This search looks for the biaxial strain in the (001) plane at which the band gap of Al2Os (I4/mmm) comes to 0.38 eV, within 0.01 eV. Each run uses PBE in Quantum ESPRESSO 7.5. Only the values -1.6, -0.8, 0, +0.8 and +1.6 % can be sampled in the calculations.

At 0 %, the first run gives 0.31 eV.
This is too low. One run does not show which way to go, so a second run is made at −1.6 %. It gives 0.38 eV.
The result is within the tolerance, so the search stops. In total we made two runs.